### Choosing the share of Se replaced by Te for Nb2W2Se3S5 (Pm) to reach a set mean nearest-neighbour distance

For Nb2W2Se3S5 (Pm), the aim is a mean nearest-neighbour distance of 2.494 Å within 0.002 Å. The share of Se replaced by Te is varied, and each setting is calculated with PBE+D3(BJ) in VASP 6.6.1. We were able to run the calculations at 0, 33.3, 66.7 and 100 %, and at no other settings.

A first calculation at 100 % gives a value of 2.506 Å.
With the first run at the extreme setting and its value too high, there is no room to move outward. The search proceeds with 33.3 % and obtains 2.477 Å.
From a straight line through the latest two values, the target falls at roughly 72 %. Running the nearest setting, 66.7 %, gives 2.493 Å.
The search is therefore complete after three runs.